Dependence of the density of Al2NiRu (P4/mmm) on strain along [001] under uniaxial stress

The aim was to find the strain along [001] under uniaxial stress that brings the density of Al2NiRu (P4/mmm) to 6.822 g/cm³, within 0.005 g/cm³. The calculations used PBE in SIESTA. The accessible settings are restricted to 0, +1.2, +2.4 and +3.6 %.

We started at +3.6 % and obtained 6.757 g/cm³. So far the result is too low. It is known that stretching a crystal usually lowers its density. The search therefore moves to +2.4 %. There the value is 6.789 g/cm³. A straight line through the last two runs reaches the target at about +1.2 %. The nearest available setting is +1.2 %, which gave 6.823 g/cm³. This meets the tolerance. In total, the search required three runs.